We look for the biaxial strain in the (001) plane that brings the volume per atom of MnFe2Co (P2/m) to 11.395 Å³, with a tolerance of 0.030 Å³, using PBE calculations in the unnamed code. Calculations are possible at -2, -1, 0, +1 and +2 %, but not at any setting in between.

The first run, at -2 %, gives 11.112 Å³.

At this stage the value is too low. We know that stretching a crystal usually gives it more volume, so we move to 0 % and obtain 11.384 Å³.

This is within the tolerance, so the search stops here.